The density of AlGa2InSb4 (R3m) as a function of strain along [11-20] under uniaxial stress

At which strain along [11-20] under uniaxial stress does the density of AlGa2InSb4 (R3m) reach 5.495 g/cm³, within 0.006 g/cm³? We answer this with LDA calculations in CP2K. Only the settings -3, -2, -1 and 0 % are available for runs.

At 0 %, the first calculation yields 5.424 g/cm³.

So far the result is too low. We know that stretching a crystal usually lowers its density. This points to -2 % as the next setting, which gives 5.479 g/cm³.

The last two runs define a line that meets the target near -2.6 %. Running at -3 %, the nearest setting, gives 5.510 g/cm³.

Between the neighbouring settings -3 % and -2 % the result passes the target of 5.495 g/cm³, yet neither falls within the tolerance. The closer one is -3 %, at 5.510 g/cm³. By linear interpolation the target would be reached at about -2.5 %.